Which of 11 crystals of four elements has a formation energy of -2.758 eV/atom, within 0.080 eV/atom, is examined here with r2SCAN in the unnamed plane-wave code, the formation energy being calculated for one candidate at a time. Earlier calculations provide the volume per atom for each candidate, as summarized below.

\begin{tabular}{lr}
\hline
candidate & volume per atom (Å³) \\
\hline
MgCdPb2P4 (I-4) & 26.76 \\
Ga2Ag2TeSe3 (C2) & 26.25 \\
TiCdCo6C2 (P4/mmm) & 10.55 \\
CuAgRhIr (P3m1) & 14.26 \\
Si14Ge4SnC (P1) & 19.93 \\
Ti2TaNbRu4 (Pmmm) & 15.04 \\
Zr2HfTiN4 (Cm) & 11.37 \\
YSc2In2N5 (Imm2) & 12.57 \\
ZrAl2PbO6 (P4/mmm) & 10.18 \\
FeCoRuGe (P3m1) & 12.49 \\
HfTi2Nb3N6 (Pmm2) & 10.53 \\
\hline
\end{tabular}

Among crystals of four elements, a larger volume per atom has been found in earlier results to go mostly with a higher formation energy, and the selection was guided accordingly.

1. The first crystal examined is Ti2TaNbRu4, and its formation energy is -0.581 eV/atom.
2. To lower the result, a crystal with a smaller volume per atom is selected: ZrAl2PbO6 (10.18 Å³). Its calculation yields -2.758 eV/atom.

This crystal meets the target within the tolerance and is thus the one being looked for.